## A search for a target mean nearest-neighbour distance of Zr3Ge3N8 (C2) by adjusting the share of Ge replaced by Si

For Zr3Ge3N8 (C2), the share of Ge replaced by Si is varied until the mean nearest-neighbour distance reaches 1.91 Å within 0.01 Å, with each run calculated by PBE in GPAW 26.7.0. At settings other than 0, 33.3, 66.7 and 100 %, no runs could be done.

A first run at 66.7 % results in 1.82 Å. This is too low, and one run does not show which way to go, so a second run is made at 100 %. It gives 1.81 Å. The direction was wrong. A run on the other side, at 33.3 %, gives 1.87 Å. Going in the same direction, the next run is at 0 %, since the last step was not large enough. The result is 1.91 Å. This is within the tolerance, so the search ended after four runs.